The task is to find, among 13 films that contain aluminium, a crystal whose surface energy is 1.31 J/m² to within 0.01 J/m². Each candidate is calculated separately using LAMMPS with EAM. I start from earlier calculations, which give the mean nearest-neighbour distance for every candidate:

| candidate | crystal structure | film | mean nearest-neighbour distance (Å) |
|---|---|---|---|
| AlCu4(10-11) | R-3m | 9.2 Å | 2.51 |
| AlNi(11-20) | R-3m | 5.4 Å | 2.47 |
| Al2CuAg2(001) | Immm | 13.6 Å | 2.72 |
| Al4Cu3(100) | C2/m | 4.4 Å | 2.52 |
| AlCu5(100) | C2/m | 6.3 Å | 2.55 |
| TiAl2(010) | Cmmm | 6.1 Å | 2.79 |
| AlCu(10-11) | R-3m | 7.2 Å | 2.45 |
| MgAl(10-10) | R-3m | 6.2 Å | 2.89 |
| TiTaAl8(110) | P2/m | 5.1 Å | 2.70 |
| AlCu8(110) | I4/mmm | 10.8 Å | 2.55 |
| Al4Ag3(100) | C2/m | 11.4 Å | 2.82 |
| Al3Ni2(0001) | P-3m1 | 9.7 Å | 2.43 |
| Al2Cu(100) | I4/mcm | 6.0 Å | 2.52 |

Among films that contain aluminium, earlier results show that a larger mean nearest-neighbour distance mostly goes with a lower surface energy. I let this guide which candidate to try.

The first calculation, for TiTaAl8(110), gives 1.09 J/m². Since the result is too low, I moved to AlCu5(100), whose mean nearest-neighbour distance is smaller at 2.55 Å. The result is 1.30 J/m². This crystal is the one that matches the target of 1.31 J/m², so the search is complete.